Which of 8 crystals that contain niobium has a volume per atom of 25.1 Å³, within 0.3 Å³? We calculate the volume per atom for one candidate at a time, with PBEsol in VASP.

The mean atomic mass of every candidate is already known. The table lists it.

```
candidate         structure  mean atomic mass (u)
NbAs                 I4_1md                 83.91
NbSb                     Cm                107.33
ZrNbB4               P6/mmm                 37.90
NbPb3            Cu3Au type                178.63
NbPb                 P4/mmm                150.05
KNbO3      cubic perovskite                 36.00
NbReMo                 Fmm2                125.02
NbRu              CsCl type                 96.99
```

For crystals that contain niobium, earlier results link the two properties: when the mean atomic mass is higher, the volume per atom is mostly larger. We choose candidates with this in mind. NbSb goes first. It gives 21.4 Å³. The value falls short. We choose NbPb, whose mean atomic mass of 150.05 u is higher. The calculation yields 21.0 Å³. NbPb breaks the rule of thumb. Its result moves away from the target. The mean atomic mass alone does not decide. We continue. We need a higher value, so we move to a higher mean atomic mass. NbPb3 has 178.63 u and gives 25.0 Å³. This crystal meets the target. No further calculation is needed.